Aim: find the pressure at which KNbO3 (R3m) has a lattice parameter a of 5.6713 Å, within 0.0040 Å. Method: optB88-vdW, run in CP2K. The available settings are 0, 2, 4 and 6 GPa, and no others.

The first run, at 6 GPa, gives 5.6464 Å.

2 GPa is tried next because the value so far is too low and pressure usually shortens the lattice parameters. The result is 5.6941 Å.

The last two runs, joined by a straight line, point to about 3.9 GPa. The run is made at 4 GPa, the nearest setting, and gives 5.6690 Å.

The result is within the tolerance. The search is complete after three runs.